The target here is a lattice parameter a of 4.53 Å for Cr3Si (Pm-3n), accepted within 0.01 Å. Runs at different values of the share of Cr replaced by Nb are calculated with PBEsol in the unnamed plane-wave code until one meets it. Runs are available only at the following settings: 0, 4.17, 8.33 and 16.67 %.

The first run, at 4.17 %, gives 4.49 Å. The value is too low. Since one run alone does not tell which direction raises it, a second run follows at 16.67 %, giving 4.58 Å. From the last two runs, a linear estimate puts the target at about 9.7 %. The run is made at 8.33 %, the nearest available setting, and gives 4.52 Å. That is close enough to the target of 4.53 Å, and the search stops after three runs.